The search concerns LiMgAs (half-Heusler): which share of As replaced by Bi gives a Young's modulus of 62 GPa, within 2 GPa? It is carried out with PBEsol in SIESTA 5.4.2. The available settings are limited to 0, 25, 50, 75 and 100 %.

The search begins at 100 %, which gives 53 GPa. An extreme setting was used first and produced a result below the target. Only one side of the range is left to search. 50 % gave 70 GPa. A linear estimate from the last two runs puts the target near 74 %. The closest setting available is 75 %, which gives 62 GPa. The target is reached within the tolerance, and the search is stopped.